Which of 10 crystals that contain oxygen has a band gap of 7.533 eV, within 0.200 eV? I calculated the band gap for one candidate at a time, using RS-DDH in VASP 6.6.1. These values rest on structures relaxed with r2SCAN.

Below is the mean atomic mass of each candidate, which is already known.

| candidate | mean atomic mass (u) |
|---|---|
| GeO2 (Fd-3m) | 35 |
| YTaO4 (Cmc2_1) | 56 |
| Ba2PbO4 (I4/mmm) | 78 |
| SrTiO3 (cubic perovskite) | 37 |
| SrCaO2 (P4/nmm) | 40 |
| SiO2 (P3_221) | 20 |
| BaTiO3 (Amm2) | 47 |
| Ba2HfTiO6 (P4/mmm) | 60 |
| TiO2 (Fd-3m) | 27 |
| Ba2ZrO4 (I4/mmm) | 61 |

Among crystals that contain oxygen, a higher mean atomic mass has mostly gone with a smaller band gap in earlier results. That guided the choice here.

SiO2 comes first. The calculation gives 10.132 eV. That is too high, so the next candidate has a higher mean atomic mass: SrCaO2, at 40 u. It gives 5.788 eV. The linear estimate from the last two results is a mean atomic mass of about 32 u. The closest remaining candidate is GeO2, at 35 u, giving 7.658 eV. This is the crystal I was looking for, so the search ends here.